We screen 11 crystals that contain boron for a formation energy of 0.5105 eV/atom, allowing 0.0500 eV/atom, with sequential PBEsol calculations in SIESTA. We list the mean nearest-neighbour distance of all candidates, taken from earlier calculations, in the table below.

```
candidate   structure  mean nearest-neighbour distance (Å)
La2BC3           Amm2                                 1.79
AlGaIn5BP8         Pm                                 2.34
ScB4As5           R3m                                 2.14
ZrB2           P6/mmm                                 2.06
Ga2B3P3N2          Cm                                 1.79
InB4As5           R3m                                 2.14
InBSb2           C222                                 2.59
Co4B3            C2/c                                 1.95
NbB2           P6/mmm                                 2.01
InB4Sb5            Cm                                 2.34
ScB2           P6/mmm                                 2.04
```

Earlier results for crystals that contain boron show that those with a larger mean nearest-neighbour distance mostly have a higher formation energy, and this guides the choice of candidates.

1. ScB4As5 comes first, with a calculated formation energy of -0.0563 eV/atom.
2. This is too low, so we turn to a crystal with a larger mean nearest-neighbour distance: AlGaIn5BP8, with a mean nearest-neighbour distance of 2.34 Å, gives -0.1633 eV/atom.
3. Contrary to the rule of thumb, AlGaIn5BP8 takes the value further from the target. The mean nearest-neighbour distance evidently does not decide the outcome alone, and the search goes on. A larger mean nearest-neighbour distance should raise the result, so we calculate InBSb2, with 2.59 Å, and find 0.5137 eV/atom.

This crystal fulfils the criterion, which concludes the search.